For LaAsO4 (I4_1/amd) we ask which pressure gives a lattice parameter a of 7.184 Å within 0.020 Å. The answer comes from a series of PBE+D3(BJ) calculations carried out in SIESTA. Only 0, 4, 8, 12 and 16 GPa can be chosen as settings for a run.

At 0 GPa, the starting point, the result is 7.444 Å. At this point the value is too high. Recall that pressure usually shortens the lattice parameters. Following this, we move to 4 GPa, which gives 7.342 Å. The linear estimate from the two latest results is about 10.2 GPa. The closest setting to that is 12 GPa, which gives 7.191 Å. Since this lies within the tolerance, we stop here.

All the runs above appear in the table below, in the order in which they were performed.

```
pressure (GPa)  a (Å)
0               7.444
4               7.342
12              7.191
```